# LiHgP (half-Heusler): solving for the biaxial strain in the (111) plane that yields a given volume per atom

We want to find the biaxial strain in the (111) plane at which LiHgP (half-Heusler) has a volume per atom of 19.376 Å³, give or take 0.040 Å³. The runs use PET-MAD-S 1.6+D3(BJ) in UPET 0.3.1. The set of settings that can be run is fixed to 0, +1, +2 and +3 %.

Running at 0 % first, we obtain 18.544 Å³. So far the value is too low, and stretching a crystal usually gives it more volume. That points to +1 % as the next setting, and it gives 18.815 Å³.

From the last two runs, a linear estimate lands at about +3.1 %. The closest setting we have is +3 %. There the value is 19.367 Å³. This is within the tolerance of the target, so the search stops here.

For reference, here are all of the runs from this section in the order they were made.

| strain (%) | volume per atom (Å³) |
|---|---|
| 0 | 18.544 |
| 1 | 18.815 |
| 3 | 19.367 |